## Films that contain sulfur screened by work function

Among 13 films that contain sulfur, one with a work function of 2.2 eV, within 0.1 eV, was sought. Each candidate was calculated in turn with r2SCAN in VASP.

For each candidate, the mean nearest-neighbour distance from earlier calculations is given here.

| candidate | crystal structure | film | mean nearest-neighbour distance (Å) |
|---|---|---|---|
| Pd4S(100) | P-42_1c | 10.2 Å | 2.309 |
| NbS(11-20) | WC type | 6.5 Å | 2.460 |
| Ti5Se3S2(11-20) | – | 8 Å, S at the surface | 2.483 |
| TlNi2S2(101) | I4/mmm | 3.6 Å | 2.324 |
| ScS(110) | rock salt | 5.5 Å | 2.532 |
| ReMoTe2S2(110) | Imm2 | 15.0 Å | 2.477 |
| HfTiS4(010) | Cmmm | 4.2 Å | 2.430 |
| YS(001) | rock salt | 21.8 Å | 2.720 |
| Ni3S2(0001) | R32 | 9.3 Å | 2.209 |
| NiS(10-10) | NiAs type | 8.8 Å | 2.325 |
| Nb2CS(11-20) | P6_3/mmc | 8.2 Å | 2.243 |
| V2SiS2N2(11-20) | P-6m2 | 4.5 Å | 1.965 |
| KCrS2(11-20) | R-3m | 3.6 Å | 2.516 |

The choice of the next candidate was guided by earlier results for films that contain sulfur: in these, a larger mean nearest-neighbour distance was mostly found together with a smaller work function.

The first candidate was Pd4S(100), with a work function of 4.8 eV.

This was too high, so a crystal with a larger mean nearest-neighbour distance came next: YS(001), with a mean nearest-neighbour distance of 2.720 Å. It gave 2.3 eV.

With this, the crystal matching 2.2 eV had been found, after two runs.